Which of 8 crystals of space group P-6m2 has a Debye temperature of 243 K, within 9 K? We answer this one candidate at a time. Each calculation uses r2SCAN in GPAW 26.7.0.

The volume per atom of every candidate is known from earlier calculations. It is shown below.

```
candidate  volume per atom (Å³)
SiGe                      21.45
Y4As2S3                   25.53
SiSn                      27.09
Al2AsP                    17.06
SrScGeH                   21.00
SiC                       11.00
Y4As2Se3                  27.71
MgZnSe2                   23.54
```

We limit the rule to crystals of space group P-6m2. For these, earlier results show that a larger volume per atom mostly means a lower Debye temperature. The next candidate is chosen accordingly.

The first calculation is for SrScGeH. It yields 332 K. The result lies above the target. So we move to a larger volume per atom. MgZnSe2, with 23.54 Å³, gives 246 K. This crystal is the one we were looking for. The search ends.